Search among 9 crystals that contain nitrogen for a density of 6.49 g/cm³, within 0.10 g/cm³. Method: revPBE+D3(BJ) in CP2K, one candidate per run.

For each candidate the mean atomic mass is known in advance:

| candidate | mean atomic mass (u) |
|---|---|
| In2AsN (P-4m2) | 79.64 |
| Si2GeN4 (P2_1/m) | 26.40 |
| Si2PbN4 (Cc) | 45.63 |
| LiS3N (R-3c) | 23.43 |
| Al2InP2N (P3m1) | 40.79 |
| GaN (rock salt) | 41.87 |
| ZnSnN2 (P3m1) | 53.03 |
| Al3Sb3As4N2 (P3m1) | 64.49 |
| BN (WC type) | 12.41 |

For crystals that contain nitrogen, earlier results indicate that mean atomic masses and densities mostly rise together. Candidates are chosen accordingly. The first candidate is BN, with a density of 3.59 g/cm³. That is too low. Next comes a crystal with a higher mean atomic mass: Si2PbN4, at 45.63 u. It gives 6.46 g/cm³. This crystal satisfies the search for 6.49 g/cm³. Total: two runs.